The search looks among 16 point defects in crystals that contain molybdenum for one with a change in volume per atom of 3.54 %, within 0.30 %. Each candidate is calculated in turn with PBE+D3(BJ) in VASP. Earlier calculations provide the distance to the site's neighbours of all candidates. They are collected in the table below.

```
candidate  crystal structure                                                                defect  mean distance to neighbours (Å)
Mo2Se3S                 P3m1                                             P-doped, cell of 24 atoms                             2.42
WMoO4                  P-6m2                         25% F, −1% biaxial strain in the (0001) plane                             2.22
ReMo3S8                 Pmm2                                            In-doped, cell of 24 atoms                             2.54
NbMoSe2S2              P-6m2                                            Fe-doped, cell of 24 atoms                             2.43
Ta2WMoSe8               Imm2                                                              12.5% Sb                             2.94
Mo4Se5S3                P3m1                                            As-doped, cell of 36 atoms                             2.55
TaMo3S8                 Imm2                                                              12.5% Sb                             2.84
MoTeSe                    Pm                                                                25% Sb                             2.97
WMoP2Cl2                P3m1                                            Te-doped, cell of 24 atoms                             2.71
WMoSe3S                 P3m1                                            Ga-doped, cell of 36 atoms                             2.57
VMoSe3S                 P3m1                       16.7% P, −1% biaxial strain in the (0001) plane                             2.27
CdMoTeO6             P-42_1m                                            Al-doped, cell of 36 atoms                             1.84
VMoS4                  P-6m2                                            In-doped, cell of 24 atoms                             2.55
MoS2                P6_3/mmc  Fe-doped, +2.4% biaxial strain in the (0001) plane, cell of 24 atoms                             2.35
MoPI                  P6_3mc                                                                25% Se                             2.55
WMo3TeSe7                 Cm                                            As-doped, cell of 24 atoms                             2.53
```

Earlier results for point defects in crystals that contain molybdenum suggest a rule. A larger distance to the site's neighbours mostly comes with a larger change in volume per atom. Candidates were chosen with this in mind.

The first calculation, for MoPI with 25% Se, gives −2.34 %. The result is below the target. So the next candidate has a larger distance to the site's neighbours: MoTeSe with 25% Sb, at 2.97 Å. It gives 3.28 %. This is the crystal that was looked for. No further crystals were checked.